Screening crystals of space group Pmc2_1 for a prescribed minimum direct gap

We search 10 crystals of space group Pmc2_1 for a minimum direct gap of 0.880 eV within 0.100 eV. The minimum direct gap of each candidate is calculated separately with PBE in Quantum ESPRESSO 7.5.

The table below gives the volume per atom of each candidate. All values come from earlier calculations.

```json
[
  {"candidate": "TaNbAu2S6", "volume per atom (Å³)": 22.206},
  {"candidate": "GaInAsP", "volume per atom (Å³)": 24.918},
  {"candidate": "GaAlN2", "volume per atom (Å³)": 11.210},
  {"candidate": "CaF2", "volume per atom (Å³)": 14.653},
  {"candidate": "Ga2AsP", "volume per atom (Å³)": 22.227},
  {"candidate": "InAlN2", "volume per atom (Å³)": 13.076},
  {"candidate": "TaGaO4", "volume per atom (Å³)": 12.629},
  {"candidate": "Cu2ICl", "volume per atom (Å³)": 23.813},
  {"candidate": "TaNbCu2S6", "volume per atom (Å³)": 20.166},
  {"candidate": "TaNbO5", "volume per atom (Å³)": 17.752}
]
```

Earlier results are available for crystals of space group Pmc2_1. They show that the minimum direct gap mostly falls as the volume per atom rises, so a larger volume per atom points to a smaller minimum direct gap. This guides the selection.

Starting with CaF2, the result is 6.675 eV.

This result is too high, so the next candidate should have a larger volume per atom. It is GaInAsP, with a volume per atom of 24.918 Å³, and gives 0.309 eV.

A straight line through the last two results puts the target at a volume per atom of about 23.997 Å³. Of the remaining candidates, Cu2ICl comes nearest, with 23.813 Å³. It gives 0.805 eV.

This crystal meets the target within the tolerance. The search is complete.